This workflow looks for the pressure that brings the volume per atom of GeSn2C3 (P3m1) to 14.2 Å³, allowing a deviation of 0.1 Å³, and answers the question with rev-vdW-DF2 calculations in VASP. No runs can be made between the listed settings, which are 0, 2, 4, 6 and 8 GPa.

A first calculation at 0 GPa yields 15.3 Å³.

It is known that pressure lowers the volume per atom. With the value so far too high, the workflow continues on the side this indicates and calculates 4 GPa, which yields 14.6 Å³.

From the last two points, a linear estimate places the target at roughly 6.3 GPa. The run at 6 GPa, the closest setting on offer, returns 14.3 Å³.

Since the result falls inside the tolerance, the search is complete after three runs.